Finding the right biaxial strain in the (001) plane for a target minimum direct gap of NaBr (rock salt)

The question here: at what biaxial strain in the (001) plane does the minimum direct gap of NaBr (rock salt) reach 6.506 eV, within 0.007 eV? We answer it with G0W0@LDA calculations in ABINIT. The geometries come from an earlier relaxation with PBE. Keep in mind that the runs are limited to -1.2, 0, +1.2 and +2.4 %.

A first run at 0 % comes out at 6.483 eV. That is too low, and one run cannot tell us which way to go, so we try +2.4 % next. It gives 6.382 eV.

That step went the wrong way, so we try -1.2 %, on the other side. It gives 6.520 eV. The results for the neighbouring settings -1.2 % and 0 % bracket 6.506 eV, but both fall outside the tolerance. The nearest is -1.2 %, at 6.520 eV. If we interpolate in a straight line, the target sits at about -0.7 %.

All runs so far, listed in the order they were done:

<table>
<tr><th>strain (%)</th><th>minimum direct gap (eV)</th></tr>
<tr><td>0</td><td>6.483</td></tr>
<tr><td>2.4</td><td>6.382</td></tr>
<tr><td>-1.2</td><td>6.520</td></tr>
</table>